We want a crystal among 13 crystals that contain titanium whose density of states near the Fermi level is 0.749 states/eV per atom to within 0.030 states/eV per atom. Each candidate is calculated separately with PBEsol in SIESTA. Known mean nearest-neighbour distances from earlier calculations, one per candidate:

| candidate | structure | mean nearest-neighbour distance (Å) |
|---|---|---|
| ZrTi4N5 | Immm | 2.114 |
| TiAl4Mo | Amm2 | 2.667 |
| TiMoCN | P3m1 | 2.140 |
| Sc2TiN3 | P-3m1 | 2.171 |
| TiAlN2 | P4/mmm | 2.072 |
| TiAlN2 | P-4m2 | 1.934 |
| TiWN2 | R-3m | 2.117 |
| Ti4CN3 | C2/m | 2.110 |
| TiHI | P6_3/mmc | 2.119 |
| TiAlPt2 | P4/mmm | 2.670 |
| Ti2N | rutile | 2.062 |
| LaTiPt2 | Heusler | 2.940 |
| Ti2V2Si3Ge | Pm | 2.453 |

The choice follows a trend from earlier results for crystals that contain titanium: where the mean nearest-neighbour distance is larger, the density of states near the Fermi level is mostly higher as well.

The first calculation, for TiAlN2 (P4/mmm), gives a density of states near the Fermi level of 0.252 states/eV per atom.

The result lies below the target. A crystal with a larger mean nearest-neighbour distance comes next, TiAl4Mo (2.667 Å), and gives 0.655 states/eV per atom.

This is too low, so the next candidate has a larger mean nearest-neighbour distance: TiAlPt2, at 2.670 Å. It gives 0.733 states/eV per atom.

This is the crystal the search was looking for. It took three runs.